Finding the biaxial strain in the (110) plane that gives CoCu2 (I4/mmm) a wanted volume per atom

Using vdW-DF-cx in SIESTA 5.4.2, the volume per atom of CoCu2 (I4/mmm) is calculated at several values of the biaxial strain in the (110) plane until it comes to 11.29 Å³, within 0.01 Å³. Only the following settings can be run: -1, 0, +1 and +2 %.

We start at 0 % and obtain 11.18 Å³. The value so far is too low. Since stretching a crystal usually gives it more volume, the next setting should lie on the side that corrects this, so the next run uses +2 %. It gives 11.28 Å³. This is within the tolerance, so the search stops here.